This record asks which of 10 crystals that contain copper has an elastic constant C44 of 8 GPa, to within 1 GPa. The elastic constant C44 is calculated for one candidate at a time with PET-MAD-S 1.6+D3(BJ) in UPET 0.3.1.

Values of formation energy from earlier calculations are listed for every candidate below.

```
candidate,structure,formation energy (eV/atom)
AlCuTeS,P-4,-0.658
CdCu2SiSe4,I-42m,-0.460
Be2GaCuS4,I-42m,-1.021
Cu2HgSiS4,I-42m,-0.557
Zn2GaCuS4,I-42m,-0.913
GaCuTeS,R3m,-0.469
CuBiPCl,P3m1,-0.298
GaCd2CuS4,I-42m,-0.794
GaCu2BSe4,I-4,-0.371
In3CuP2Te2,P-4m2,-0.340
```

The choice was guided by earlier results for crystals that contain copper: where the formation energy is higher, the elastic constant C44 is mostly lower.

In3CuP2Te2 is calculated first and gives 34 GPa. The value is above the target, so CuBiPCl is chosen for its higher formation energy of -0.298 eV/atom. Its result is 8 GPa. The result lies within the tolerance, which makes this the crystal being looked for.